The minimum direct gap of LiAlO2 (R-3m) is to reach 6.204 eV within 0.050 eV. The biaxial strain in the (0001) plane needed is found by calculations with PBEsol in the unnamed plane-wave code. Only the settings -2.4, -1.2, 0, +1.2 and +2.4 % are available for runs.

Run 1 at −1.2 %: 6.712 eV. The result is too high, but a single run does not give the direction. At −2.4 %: 6.928 eV. A straight line through the last two results points to about +1.6 %. The nearest setting, +1.2 %, gives 6.184 eV. That matches 6.204 eV within tolerance, and the search stops here, after three runs.

All runs, in the order made:

| strain (%) | minimum direct gap (eV) |
|---|---|
| −1.2 | 6.712 |
| −2.4 | 6.928 |
| 1.2 | 6.184 |